The task is to identify which of 9 crystals of four elements has a minimum direct gap within 0.1 eV of 2.2 eV, calculating the minimum direct gap with PBE in GPAW for one candidate at a time.

Values of formation energy from earlier calculations are available for all candidates and are shown in the following table.

```
candidate	structure	formation energy (eV/atom)
La2TiPbO6	R-3	-2.769
BaCaZr2O6	Amm2	-3.233
HfTi2GeO8	Cm	-2.736
Zn2BeTeS2	Imm2	-0.658
MgGaSe2I	P2/m	-0.592
NaAgH2S2	Pccm	-0.380
Sr2HfPbO6	I4/m	-2.498
Sr2ZrGeS6	P-3m1	-1.289
MgCdHg2S4	Pmm2	-0.612
```

Earlier results show a trend for crystals of four elements. Those whose formation energy is higher mostly have a smaller minimum direct gap, and this guides the selection. The first candidate is NaAgH2S2, with a minimum direct gap of 2.0 eV. That is too low, so a crystal with a lower formation energy comes next: MgCdHg2S4, with a formation energy of -0.612 eV/atom. It gives 0.7 eV. Against expectation, MgCdHg2S4 moves the result away from the target. The formation energy is therefore not the only factor, and further candidates follow. Since the value is below the target, the next candidate has a lower formation energy: Sr2HfPbO6 at -2.498 eV/atom, giving 2.2 eV. The search ends with Sr2HfPbO6, whose value of 2.2 eV is within tolerance.